**A search for density among crystals that contain tantalum**

Which of 12 crystals that contain tantalum has a density of 8.6 g/cm³, within 0.4 g/cm³? The density is calculated with PBE in Quantum ESPRESSO, one candidate at a time. Here is the mean atomic mass of every candidate, which is known beforehand.

| candidate | mean atomic mass (u) |
|---|---|
| TaV2N3 (P-6m2) | 54 |
| Ta7W (Im-3m) | 181 |
| TaNbP2 (Cm) | 84 |
| Cs2TaNbO6 (Pmm2) | 64 |
| TaNbMo2 (Heusler) | 116 |
| ScTaPd2Ge2 (R3m) | 97 |
| ZrTa2NbN4 (Cmmm) | 75 |
| TaVO5 (P4/nmm) | 45 |
| LuTaO4 (Cmmm) | 70 |
| TiTaNbC3 (P3m1) | 60 |
| TaW (Imma) | 182 |
| TiTa5C6 (Cmmm) | 85 |

In earlier results for crystals that contain tantalum, a higher density mostly came with a higher mean atomic mass, so the mean atomic mass serves as a guide. Candidate one is TaNbMo2, and it gives 11.5 g/cm³. The result is above the target. Moving to a lower mean atomic mass, we try TaNbP2 (84 u), which gives 8.7 g/cm³. This crystal meets the target, so the search is done.